Which biaxial strain in the (0001) plane gives LiAuF6 (R-3) a strain normal to the plane of 0.786 %, within 0.200 %? Runs with SevenNet-0 in SevenNet 0.13.0 settle this. The runs are restricted to -1.6, -0.8, +0.8 and +1.6 %, and no other settings are available.

Run 1 at -1.6 %: 1.642 %.

So far the result is too high, and a crystal that is stretched in a plane usually gets thinner across it. This points to +0.8 %, where we obtain -0.797 %.

Linearly, the target would lie at about -0.76 %. The closest setting available is -0.8 %. It gives 0.801 %.

The result agrees with the target of 0.786 % within the tolerance, so no further runs are needed.